### A search through crystals that contain silicon for a wanted bulk modulus

The question in this part is which of 13 crystals that contain silicon has a bulk modulus of 87 GPa, within 7 GPa, where the bulk modulus is calculated for one candidate at a time with PBE in CP2K 2026.2. For each of the candidates, the formation energy had already been calculated previously, and the values are listed below.

| candidate | formation energy (eV/atom) |
|---|---|
| Si3GeSn4 (Cm) | 0.1506 |
| TiNiSi (half-Heusler) | -0.7602 |
| ZrTaSi2 (Pmmm) | -0.3698 |
| SiPb3 (R3m) | 0.3800 |
| Ti2NbVSi4 (Pmmm) | -0.4224 |
| SrSi2 (CdI2 type) | -0.3169 |
| HfSiGeSnO8 (Cmm2) | -2.1499 |
| Si5Ge6Sn (C2) | 0.0659 |
| Co3IrSi4 (R3) | -0.5036 |
| SiSn (zinc blende) | 0.1820 |
| SiGe2Pb (P-4m2) | 0.2125 |
| ZrSiGe2 (Amm2) | -0.0824 |
| MnAlCoSi (F-43m) | -0.3810 |

Since earlier results for crystals that contain silicon show that a higher formation energy generally comes with a lower bulk modulus, this was used as a guide in the search. The first candidate is Si5Ge6Sn, whose bulk modulus comes out as 67 GPa. As this is too low, a crystal with a lower formation energy was needed, so ZrSiGe2 (formation energy of -0.0824 eV/atom) came next and gave 82 GPa. Since this result lies within the tolerance, this crystal is the one being looked for, and the search was complete after two runs.